We search 9 films that contain gallium for an ionisation energy of 5.622 eV, within 0.030 eV, calculating one candidate at a time with PBEsol in VASP.

Previous calculations supply the following values of mean nearest-neighbour distance:

\begin{tabular}{lrrr}
\hline
candidate & crystal structure & film & mean nearest-neighbour distance (Å) \\
\hline
Ga3As2N(11-20) & P3m1 & 5.6 Å & 2.1770 \\
Al2Ga2SbP2Cl3(100) & – & 10 Å, Sb at the surface & 2.3724 \\
GaIn4P5(100) & Imm2 & 4.1 Å & 2.4116 \\
AlGa2InO6(100) & – & 12 Å, In at the surface & 1.8663 \\
AlGaInAs3(100) & Imm2 & 8.2 Å & 2.4766 \\
GaInSb2(11-20) & P3m1 & 4.5 Å & 2.6490 \\
AlGa4Sb2As3(11-20) & R3m & 8.3 Å & 2.5025 \\
AlGa4P5(100) & I-4m2 & 5.8 Å & 2.3369 \\
Al2GaN3(010) & Imm2 & 14.1 Å & 1.8727 \\
\hline
\end{tabular}

Earlier results for films that contain gallium show that those with a larger mean nearest-neighbour distance mostly have a lower ionisation energy. This guides the choice among the candidates. First comes AlGa2InO6(100), whose ionisation energy is 6.640 eV. The last value is too high. A larger mean nearest-neighbour distance points to Al2Ga2SbP2Cl3(100), at 2.3724 Å, which gives 5.080 eV. The last two results, joined by a straight line, reach the target at a mean nearest-neighbour distance of about 2.1966 Å. Next comes Ga3As2N(11-20), the closest left at 2.1770 Å, which gives 5.078 eV. The calculation for Ga3As2N(11-20) moved away from the target. The mean nearest-neighbour distance is therefore not the only guide, but the search goes on. To raise the result, we choose Al2GaN3(010), whose mean nearest-neighbour distance of 1.8727 Å is smaller. The calculation gives 5.641 eV. That settles the search: this crystal is the one wanted.